Search over biaxial strain in the (0001) plane for SiGe (R-3m). Target band gap: 0.318 eV within 0.006 eV. Each run is a PBEsol calculation in CP2K 2026.2. Calculations can be done for -1, -0.5, 0, +0.5 and +1 % and for no other settings.

The first run is at -1 %. It gives 0.171 eV. An extreme setting was used for the first run. The value it gave was too low. The search can only move one way from there. -0.5 % came next. It gave 0.225 eV.

A straight line through the last two runs reaches the target at about +0.36 %. The nearest available setting is +0.5 %. It gives 0.319 eV. This is within the tolerance. The search ends here.